**Finding the share of Ge replaced by Ga that gives Ge3C (P-4m2) a chosen lattice parameter c**

The aim is a lattice parameter c of 10.8359 Å for Ge3C (P-4m2), within 0.0300 Å, and the setting to vary is the share of Ge replaced by Ga. Each run is a PBEsol calculation in GPAW 26.7.0. I can only run the calculation at 0, 4.17, 8.33 and 16.67 %, so I will restrict the search to these settings.

The first run, at 4.17 %, gives 10.4313 Å. So far the result is too low, but one point alone does not show the direction. At 0 % I obtain 10.2915 Å. The linear estimate from the last two runs is about 16.2 %. The nearest setting I can use is 16.67 %, and there I obtain 10.8532 Å. This is close enough to the target of 10.8359 Å, and the search ends after three runs.